# Screening crystals that contain tellurium for a given Young's modulus

The search looks among 8 crystals that contain tellurium for one with a Young's modulus of 122.49 GPa, within 5.00 GPa. Each candidate is calculated in turn with CHGNet 0.3.0 in the chgnet package. The following table shows the mean nearest-neighbour distance for each candidate, taken from earlier calculations.

| candidate | mean nearest-neighbour distance (Å) |
|---|---|
| MoTeS (F-43m) | 2.53 |
| Mg2Cd3Te5 (I-4m2) | 2.84 |
| LiInTe2 (I-42d) | 2.78 |
| Sr3TeO6 (R-3) | 2.13 |
| Bi2TeO2 (I4/mmm) | 2.58 |
| MoTe2O9 (P4/mmm) | 1.92 |
| Rb2Te (antifluorite) | 3.73 |
| MgTe (zinc blende) | 2.82 |

For crystals that contain tellurium, earlier results link a larger mean nearest-neighbour distance with a lower Young's modulus in most cases. The choice of the next candidate followed this rule.

The search starts with MoTeS. The result is 9.16 GPa. This lies below the target. A smaller mean nearest-neighbour distance is needed. MoTe2O9 has 1.92 Å and gives 245.30 GPa. By a linear estimate, the target lies at a mean nearest-neighbour distance of about 2.24 Å. The nearest candidate left is Sr3TeO6 (2.13 Å). It gives 99.11 GPa. Of the values computed in three runs, the one for Sr3TeO6 (99.11 GPa) came closest. By those results and the search rule, the wanted crystal should have a mean nearest-neighbour distance between 1.92 Å and 2.13 Å. No untried candidate falls there, so the search ends without a result.